At what biaxial strain in the (001) plane does the volume per atom of Cd4Te2SeS (Pm) reach 29.98 Å³, within 0.08 Å³? To be settled by PBEsol calculations in the unnamed plane-wave code. Calculations are limited to the settings -3, -1.5, 0, +1.5 and +3 %.

Began at 0 % and got 30.13 Å³. As the value is too high and stretching a crystal usually gives it more volume, the search moves to -1.5 %. This gives 29.72 Å³. Search ended without a match. The target (29.98 Å³) falls between the results for -1.5 % and 0 %, which are adjacent settings, yet both are outside tolerance. 0 % comes nearest with 30.13 Å³. Linear interpolation puts the target at roughly -0.5 %.